# Finding a target density of states near the Fermi level among crystals of space group P-3m1 that contain silicon

Target: density of states near the Fermi level equal to 0.200 states/eV per atom within 0.010 states/eV per atom, among 12 crystals of space group P-3m1 that contain silicon. Method PBE, code Quantum ESPRESSO, one candidate per run. The input structures are PBEsol-relaxed.

Known beforehand for each candidate is its mean atomic mass:

```
candidate  mean atomic mass (u)
Ni2RuSi6                   43.0
Si3Pb                      72.9
CoIr2Si6                   68.0
CoNi2Si6                   38.3
Co2RuSi6                   43.0
VCo2Si6                    37.5
CoPt2Si6                   68.6
Co2PdSi6                   43.6
CoPd2Si6                   48.9
FeCo2Si6                   38.0
AlIr2Si2                   93.5
CdCo2SiO6                  35.4
```

In crystals of space group P-3m1 that contain silicon, the mean atomic mass and density of states near the Fermi level have mostly moved in opposite directions in earlier results: a higher mean atomic mass, a lower density of states near the Fermi level. That is used to pick the next candidate.

The first run, for CoPt2Si6, gives 0.179 states/eV per atom. That is below target. Next is CoPd2Si6, with a lower mean atomic mass of 48.9 u. Result: 0.194 states/eV per atom. This crystal meets the target within the tolerance. Total: two runs.